## Search over strain along [001] under uniaxial stress for a target volume per atom in Mg2Si (antifluorite)

For Mg2Si (antifluorite), the strain along [001] under uniaxial stress was sought at which the volume per atom equalled 21.6 Å³ to within 0.1 Å³. All runs used PW91 in VASP. The available runs covered -3, -1.5, 0, +1.5 and +3 %, and nothing in between or beyond.

The search started at -3 %, which gave 21.0 Å³. The last result was too low. The next setting, -1.5 %, was chosen on the side indicated by the fact that stretching a crystal usually gives it more volume. It gave 21.2 Å³.

A straight line through the last two runs reached the target at about +1.5 %. The nearest available setting was +1.5 %, which gave 21.6 Å³. This was within the tolerance, and the search ended after three runs.

The runs described above are listed below in the order in which they were carried out.

\begin{tabular}{lr}
\hline
strain (\%) & volume per atom (Å³) \\
\hline
-3 & 21.0 \\
-1.5 & 21.2 \\
1.5 & 21.6 \\
\hline
\end{tabular}